Finding the pressure that gives MgSnO2 (Imma) a chosen minimum direct gap

Which pressure yields a minimum direct gap of 1.588 eV (within 0.070 eV) for MgSnO2 (Imma)? We answer with PBE+D3(BJ) calculations in VASP. Only 0, 2, 4 and 8 GPa are available as settings for the runs.

We begin with 0 GPa. The result is 1.766 eV.

The run at the extreme setting returns a value above the target. This leaves settings on one side only, and the next candidate there is 2 GPa. It yields 1.434 eV. The search ends without a match. Settings 0 GPa and 2 GPa lie next to each other and enclose the target 1.588 eV, yet both miss the tolerance. We report 2 GPa as the closest, at 1.434 eV, and estimate by linear interpolation that the target corresponds to about 1.1 GPa.